The question is simple: for which biaxial strain in the (0001) plane does the density of Ti2AlN (P6_3/mmc) come to 4.256 g/cm³, within a margin of 0.004 g/cm³? Calculations with PBE in VASP 6.6.1 supply the answer. Only certain settings are open to the calculations here, namely -0.5, 0, +0.5 and +1 %.

The opening run is made at 0 % and returns 4.287 g/cm³. So far the value is too high. Since stretching a crystal usually lowers its density, the next setting to try is +0.5 %, which gives 4.258 g/cm³. That lies within the tolerance, and no further runs are needed.